This search goes through 12 crystals of space group P3m1 looking for a maximum zone-centre phonon frequency without LO shift of 1185 cm⁻¹ (tolerance 20 cm⁻¹). Each candidate is calculated on its own, using PET-MAD-S 1.6 in UPET. Earlier calculations give the volume per atom for all candidates, collected in this table.

```
candidate   volume per atom (Å³)
MgZn2CdS4                  21.75
HfSiSnC                    18.88
Zn4TeSe2S                  23.35
Al2In4Sb5P                 31.45
YAl4InN6                   12.44
Ti2W3CN4                   10.03
PbC5                        9.82
CdHg2Te2S                  32.05
Al3CuPt                    15.39
BaSrHgAs2                  30.83
MgZn2Cd3S6                 22.93
HfTiPC                     13.88
```

Earlier results for crystals of space group P3m1 show that those with a larger volume per atom mostly have a lower maximum zone-centre phonon frequency without LO shift, which helps pick the next candidate.

1. Starting with Zn4TeSe2S: 304 cm⁻¹.
2. Too low, so we chose PbC5, with a smaller volume per atom of 9.82 Å³. It gives 1173 cm⁻¹.

So this crystal is the one the search was after. Done after two runs.